Search over pressure for a target Drude plasma energy in MoC (WC type)

This section follows a search for the pressure that brings the Drude plasma energy of MoC (WC type) to 4.259 eV, with a tolerance of 0.007 eV, based on PBE runs in Quantum ESPRESSO 7.5. Runs are available at 0, 3, 6, 9 and 12 GPa and at no other settings, which means the setting in question can only be one of these.

At 0 GPa, the first value obtained is 4.148 eV. With the first run placed at an extreme setting and its result too low, the remaining choices all lay on one side of it. The search therefore continued with 3 GPa, and the result there was 4.185 eV.

From a straight line through the last two runs, the target should be reached at about 9.0 GPa. The next run is therefore made at 9 GPa, the nearest setting available, and gives 4.256 eV. This lies within the tolerance, so the search ends here after three runs.